**Biaxial strain in the (110) plane needed for a target bulk modulus in Ge (diamond)**

The biaxial strain in the (110) plane giving Ge (diamond) a bulk modulus of 82 GPa (within 1 GPa) is sought. Each run uses PBEsol in Quantum ESPRESSO. Runs are available only at -3, -2, -1 and 0 %.

At -2 %: 78 GPa. Below target, direction unknown from one point. Second run at -1 % gives 73 GPa. A line through the last two results gives about -2.8 %. Nearest setting is -3 %, result 82 GPa. The result is close enough to 82 GPa. Search ends.